This record follows a search for the biaxial strain in the (001) plane that brings the volume per atom of NbVP2 (Imm2) to 14.33 Å³, within 0.03 Å³. All runs used PBE in GPAW. Keep in mind that runs exist for -4.5, -3, -1.5 and 0 % only.

A first calculation at 0 % yields 14.74 Å³.

Given that the value is too high and that stretching a crystal usually gives it more volume, the appropriate next setting is −1.5 %. It yields 14.51 Å³.

A straight line through the last two runs reaches the target at about −2.7 %. The nearest setting available is −3 %, which gives 14.31 Å³.

With this result the target of 14.33 Å³ is met, and the search ends.

The following table gathers the runs discussed above and keeps the order in which they were made.

\begin{tabular}{lr}
\hline
strain (\%) & volume per atom (Å³) \\
\hline
0 & 14.74 \\
-1.5 & 14.51 \\
-3 & 14.31 \\
\hline
\end{tabular}